The question considered here is which share of Ge replaced by Si gives Ge (diamond) a volume per atom of 22.91 Å³, to within 0.20 Å³. It is answered with PBEsol calculations carried out in SIESTA. The set of settings at which calculations were possible is limited to 0, 12.5, 50, 75 and 100 %.

A first run is made at 50 %, giving 21.71 Å³. This falls below the target. A second calculation, at 12.5 %, is needed to determine the direction of change, and it gives 22.99 Å³. This value meets the target of 22.91 Å³ within the tolerance, so no further runs are required.